Among 12 films that contain niobium, one with a work function of 3.50 eV, within 0.05 eV, was sought. Each candidate was calculated in turn with PBEsol in VASP. For each candidate, the mean nearest-neighbour distance from earlier calculations is given here.

| candidate | crystal structure | film | mean nearest-neighbour distance (Å) |
|---|---|---|---|
| TaNb2CN2(001) | Immm | 9.4 Å | 2.122 |
| NbW(010) | Cmmm | 6.8 Å | 2.730 |
| TaNbAs4(010) | Cm | 5.1 Å | 2.558 |
| Nb2CN(110) | P4/mmm | 8.8 Å | 2.148 |
| TaNbW2Mo2(010) | Amm2 | 6.8 Å | 2.712 |
| NbAl2Ru(100) | I-4m2 | 7.9 Å | 2.582 |
| NbGe2(0001) | P6_222 | 4.5 Å | 2.614 |
| NbC(001) | rock salt | 6.7 Å | 2.153 |
| Nb2WMo2(0001) | R-3m | 4.6 Å | 2.490 |
| Ta2Nb2CN3(010) | C2/m | 6.0 Å | 2.066 |
| Ti2NbN3(110) | I4/mmm | 8.6 Å | 2.065 |
| Ta2NbRu3(110) | P4/mmm | 8.6 Å | 2.615 |

Among films that contain niobium, a larger mean nearest-neighbour distance mostly went with a larger work function in earlier results, and the search made use of this.

The search began with Ta2NbRu3(110), whose work function came out as 4.63 eV. This was too high, so a crystal with a smaller mean nearest-neighbour distance came next: TaNb2CN2(001), with a mean nearest-neighbour distance of 2.122 Å. It gave 3.48 eV. With this, the crystal matching 3.50 eV had been found, after two runs.